### Locating a required Young's modulus among crystals that contain sodium

Among 14 crystals that contain sodium, a crystal with a Young's modulus of 238 GPa, within 8 GPa, is sought. Candidates are calculated one after another with SevenNet-l3i5, using SevenNet.

For each candidate, the formation energy has already been calculated. The values are as follows.

| candidate | formation energy (eV/atom) |
|---|---|
| Na2AlGaO4 (C2/m) | −2.167 |
| Na4Zn4Sb2AsP (I4mm) | −0.356 |
| NaLiBi2O6 (R3) | −1.174 |
| Na2TaSbO6 (R-3) | −2.119 |
| Na4Mg2SeS3 (P1) | −1.123 |
| NaLiTa2O6 (Cmmm) | −2.631 |
| NaAgO (P4/mmm) | −0.711 |
| NaYSi2O6 (P4/mmm) | −2.671 |
| Na6ZnAlSn (Cm) | −0.048 |
| Na6BrCl5 (Cmmm) | −1.809 |
| Na2LiRh3O6 (C2/m) | −1.142 |
| NaCl (rock salt) | −1.846 |
| NaSb3H2O9 (P-1) | −1.239 |
| NaLiSe (half-Heusler) | −1.118 |

Earlier results for crystals that contain sodium show that those with a higher formation energy mostly have a lower Young's modulus. This guides the choice of candidates.

For NaSb3H2O9, the first candidate, the result is 42 GPa. The result lies below the target. Moving to a lower formation energy, the next candidate is NaYSi2O6 (−2.671 eV/atom), which gives 307 GPa. Joining the last two results by a straight line places the target near a formation energy of −2.298 eV/atom. Among the candidates left, Na2AlGaO4 (−2.167 eV/atom) is the closest, and its calculation yields 193 GPa. This is below the target, so a crystal with a lower formation energy is taken next. The choice is NaLiTa2O6, whose formation energy is −2.631 eV/atom, and it gives 242 GPa. The result matches the target of 238 GPa within the tolerance, so this crystal is the one sought, found after four runs.